## Thickness of a film with (100) faces as a control on the electron affinity of AlInP2 (P-4m2)

This search targets an electron affinity of 4.42 eV, within 0.03 eV, for AlInP2 (P-4m2). The variable is the thickness of a film with (100) faces, and LDA calculations in CP2K supply each value. The crystal structures rest on a relaxation with r2SCAN, carried out before the present calculations. Runs are available at 6, 10, 14 and 18 Å and at no other settings.

The search starts at 10 Å, where the result is 4.57 eV. The value lies above the target. One run alone does not reveal the direction, so we try 14 Å next and obtain 4.53 eV. Still short of the target after a step in the right direction, the search proceeds to 18 Å and finds 4.43 eV. This is within the tolerance of the target value, so the search ends.